In this part I wanted to find out at which pressure the lattice parameter a of Ba2ZrTiO6 (Pmm2) reaches 4.0721 Å, within 0.0020 Å. To answer this I ran calculations with PBEsol in VASP 6.6.1. Only 0, 2, 4 and 6 GPa could be used as settings in my runs.

I began with a run at 0 GPa, which gave 4.1025 Å. Because pressure usually shortens the lattice parameters, and my value was too high, I tried 2 GPa next and obtained 4.0870 Å. A straight line through the last two runs reaches the target at about 3.9 GPa. The nearest setting I could use was 4 GPa, and it gave 4.0724 Å. That is close enough to the target of 4.0721 Å, and the search ended after three runs.